**Finding the strain along [0001] under uniaxial stress that gives ZrN (NiAs type) a chosen density**

At which strain along [0001] under uniaxial stress does the density of ZrN (NiAs type) come to 7.224 g/cm³, within 0.004 g/cm³? We determine this with rev-vdW-DF2 in CP2K 2026.2. Only the settings -1, -0.5, 0, +0.5 and +1 % are open to calculation.

At 0 %, the first run yields 7.202 g/cm³. The current result is too low. It is known that stretching a crystal usually lowers its density. The search accordingly steps to -0.5 %, where the value becomes 7.224 g/cm³. The value falls within the tolerance, and the search concludes here.